**Setting the pressure to reach a target band gap in Zr2HfGeO8 (Amm2)**

At which pressure does the band gap of Zr2HfGeO8 (Amm2) come to 2.81 eV, within 0.01 eV? We answered this with TPSS calculations in VASP. We took the structures from earlier relaxations with r2SCAN. Only 0, 1.5, 3, 4.5 and 6 GPa are available as settings for the runs.

Starting at 0 GPa, we obtain 2.78 eV. Since the first run used an extreme setting and came out too low, the search could only continue in one direction. 3 GPa was next and gave 2.84 eV.

A straight line through the last two runs points to about 1.5 GPa. The run at 1.5 GPa, the nearest setting, gives 2.81 eV. The search stops here, since the result matches 2.81 eV within the tolerance.